# Which biaxial strain in the (001) plane yields the wanted density in Ge (diamond)

Which biaxial strain in the (001) plane gives Ge (diamond) a density of 5.29 g/cm³? A deviation of up to 0.01 g/cm³ is accepted. The density is calculated with Tersoff in LAMMPS 22 Jul 2025. The available settings are 0, +0.5, +1 and +1.5 %. No others can be computed.

The first run, at 0 %, gives 5.33 g/cm³. So far the result is too high. We know that stretching a crystal usually lowers its density. That points to +1 %, which gives 5.26 g/cm³.

Assuming a straight line through the last two runs, the target falls at about +0.57 %. The nearest setting, +0.5 %, gives 5.29 g/cm³. Close enough to the target of 5.29 g/cm³. The search ends after three runs.